**A survey of crystals that contain tantalum in pursuit of a target formation energy**

Among 15 crystals that contain tantalum, the search is for a crystal with a formation energy of −1.4162 eV/atom, allowing 0.0700 eV/atom. Each candidate's formation energy is computed in turn with PET-OMAD-S in UPET.

For each candidate, the volume per atom is already known from previous calculations:

| candidate | volume per atom (Å³) |
|---|---|
| Ta2Nb2VN5 (Imm2) | 10.157 |
| TiTaRu2 (P-6m2) | 15.039 |
| TaWMoP3 (P-6) | 14.567 |
| HfTaSi4 (Amm2) | 15.214 |
| Ta2Nb2VN5 (C2/m) | 10.147 |
| HfTaVN3 (P3m1) | 10.129 |
| TaSi5Ge6 (Pmm2) | 21.887 |
| ZrTa2Nb2N5 (I4/mmm) | 10.745 |
| ScTi6Ta (P-6m2) | 17.439 |
| ZrTaNbN3 (Imm2) | 10.904 |
| ZrTiTaAl5 (P4/mmm) | 16.551 |
| Ta2Ru3MoSi3 (Amm2) | 14.162 |
| Ta2Nb2CN3 (P-6m2) | 10.760 |
| ZrTa2MoC2 (P3m1) | 13.851 |
| TaSi3SnC3 (Pmm2) | 14.397 |

The choice of candidates is guided by a trend seen in earlier results for crystals that contain tantalum, in which a larger volume per atom is mostly accompanied by a higher formation energy.

1. The first calculation, for Ta2Nb2VN5 (C2/m), yields −1.1490 eV/atom.
2. With the value above the target, HfTaVN3 is chosen for its smaller volume per atom of 10.129 Å³. Its result is −1.3824 eV/atom.

The result identifies this crystal as the one sought, which concludes the search.